My goal was a volume per atom of 26.423 Å³ for Sb2AsTe2 (C2/m), within 0.200 Å³, by adjusting the share of Te replaced by Se. I did the calculations in VASP 6.6.1 at the r2SCAN+D3(BJ) level. The settings available to me are 0, 25, 50, 75 and 100 %, and nothing in between.

I began with 25 %, which gave 29.431 Å³. That is too high, and from one run I couldn't tell which way to go, so I tried 0 % next. It gave 30.340 Å³. Wrong direction. On the other side, at 75 %, I got 27.517 Å³. Still not far enough, so I pushed on to 100 %, which gave 26.423 Å³. That meets the target: at 100 % the value is 26.423 Å³. It took four runs in all.

Here is the full list of runs, in the order I ran them.

| share replaced (%) | volume per atom (Å³) |
|---|---|
| 25 | 29.431 |
| 0 | 30.340 |
| 75 | 27.517 |
| 100 | 26.423 |